The runs below seek the pressure at which RuSn2 (I4/mcm) has a density of 10.45 g/cm³, within 0.06 g/cm³. All of them were carried out with r2SCAN in VASP 6.6.1. Calculations in this data set can be run only at 0, 5, 10, 15 and 20 GPa, and no intermediate settings are available.

At 5 GPa, the starting point, the calculation yields 9.88 g/cm³. The value so far was too low, and since pressure raises the density, the search moved to 15 GPa, which gave 10.44 g/cm³. As this lies within the tolerance of the target, the search ended at this point.